The task in this exercise is to find the pressure that brings the mean nearest-neighbour distance of TaCo2Ir (P4/mmm) to 2.600 Å, to within 0.002 Å, using PBEsol as implemented in GPAW. Calculations are available only at the following settings: 0, 5, 10 and 15 GPa.

We begin at 0 GPa and obtain 2.615 Å.

The value so far is too high. Because pressure usually brings the atoms closer together, the next setting should lie on the side this indicates, so we try 5 GPa. It gives 2.601 Å.

That value lies close enough to the target of 2.600 Å, and the search stops after two runs.